We search for the biaxial strain in the (100) plane that brings the strain normal to the plane of Si2GeP4 (P2_1/m) to -1.123 % ± 0.200 %. All runs use PET-OMat-S in UPET. Runs are possible only at -2.4, -1.2, +1.2 and +2.4 %.

We start at +2.4 %. The result is -2.221 %.

The current result is too low. It is known that a crystal that is stretched in a plane usually gets thinner across it. This points to -1.2 %, which gives 1.262 %.

Drawing a straight line through the last two results gives about +1.3 %. At +1.2 %, the nearest setting, the result is -1.097 %.

The result meets the target of -1.123 % within the tolerance. The search ends after three runs.